Finding the strain along [0001] under uniaxial stress that gives CuAuSn2 (P3m1) a chosen mean nearest-neighbour distance

We seek the strain along [0001] under uniaxial stress at which CuAuSn2 (P3m1) has a mean nearest-neighbour distance of 2.6856 Å, to within 0.0020 Å, and we use PET-OMat-S in UPET 0.3.1 to find it. The setting must come from the list -2, -1, 0, +1 and +2 %, as these are the only values at which a run is possible.

We start the search at 0 %, which gives 2.6897 Å. The value so far is too high. Since stretching a crystal usually moves its atoms apart, the next run moves to -2 %, which gives 2.6668 Å. Since the target falls between the values at -2 % and 0 %, the next run goes to -1 %, which lies between them. We obtain 2.6782 Å. The search ends without a setting inside the tolerance. The results for -1 % and 0 %, which are adjacent, bracket the target 2.6856 Å. Of these, 0 % comes closest and gives 2.6897 Å. Interpolating linearly between them yields about -0.4 % for the target.